**Locating the thickness of a film with (001) faces at which KF (rock salt) reached the desired electron affinity**

The question was at which thickness of a film with (001) faces the electron affinity of KF (rock salt) would reach 0.926 eV, within 0.004 eV. Calculations with LDA in GPAW were used to answer it. Before these calculations, the structures had been relaxed with a different method, PBEsol. No settings other than 5.3, 10.6, 15.9 and 21.2 Å could be used for the runs.

A first run was made at 10.6 Å. It gave 0.957 eV.

As the result lay above the target and the direction was not yet known, a second run was made at 15.9 Å. This gave 0.929 eV.

With 0.929 eV at 15.9 Å, the target was met, and no further runs were needed. The search had taken two runs.